Target shear modulus: 46.6 GPa, within 1.0 GPa. Candidates: 9 crystals that contain tin. Calculated one by one, PET-OMat-S, UPET 0.3.1. Known from earlier runs: the volume per atom of each candidate. See the table.

```
candidate       structure  volume per atom (Å³)
Ca2Hf2SnCl5          Immm                24.419
LaFe3Sn2           P6/mmm                19.212
SiSn           I2_12_12_1                27.553
Al5Au4Sn3           P-42m                21.041
Si12SnC3             P3m1                17.052
SiGe3Sn2             P3m1                27.206
Nb3Ir3Si2GeSn          Pm                17.602
Mg6SiGeSn            Imm2                23.179
In4Au3Sn2            P3m1                25.253
```

For crystals that contain tin, a larger volume per atom mostly goes with a lower shear modulus. That is from earlier results. We use it to pick the next candidate.

First calculation, Si12SnC3: 56.4 GPa. Too high. Next comes LaFe3Sn2, whose volume per atom is larger at 19.212 Å³. Its result is 48.0 GPa. The value is too high. With a larger volume per atom of 21.041 Å³, Al5Au4Sn3 is next and gives 20.9 GPa. Search stopped. The results so far and the search rule say the wanted crystal should have a volume per atom between 19.212 Å³ and 21.041 Å³. No untried candidate falls in that range. Closest result: LaFe3Sn2, with 48.0 GPa.